We look for a density of 6.292 g/cm³, within 0.100 g/cm³, among 16 crystals that contain cadmium. Each candidate is calculated separately. The method is PBEsol, the program GPAW 26.7.0.

Each candidate's mean atomic mass is known in advance. It is listed below.

| candidate | mean atomic mass (u) |
|---|---|
| Li2CdSiSe4 (I-4) | 58.8 |
| CdAg2GeSe4 (I-42m) | 89.6 |
| Mg2CdCu3P4 (P-42m) | 47.6 |
| Mg2Cd2Te2SeS (Pmm2) | 80.0 |
| Cd3HgSe4 (P-43m) | 106.7 |
| Mg4CdHgAs4 (Pm) | 71.0 |
| MgCdB4H16 (Cmm2) | 8.9 |
| V2ZnCdO7 (C2) | 35.6 |
| Cd2SiSnO6 (R3) | 46.8 |
| CdGeCS (Pmm2) | 57.3 |
| MgCdHgS3 (P3m1) | 72.2 |
| ScCdPS (R3m) | 55.1 |
| MgCd3Te4 (P-4m2) | 109.0 |
| ZnCdHgTe3 (P3m1) | 126.9 |
| BeCdTeSe (P3m1) | 82.0 |
| CdHgS2 (Pca2_1) | 94.3 |

Earlier results hold a useful hint for crystals that contain cadmium. Those with a higher mean atomic mass tend to have a higher density. So the mean atomic mass guides the search.

1. The first candidate is Mg2CdCu3P4. Its density comes out as 4.435 g/cm³.
2. This is too low. So we pick a crystal with a higher mean atomic mass: CdHgS2, with 94.3 u. It gives 6.236 g/cm³.

So this is the crystal we were looking for.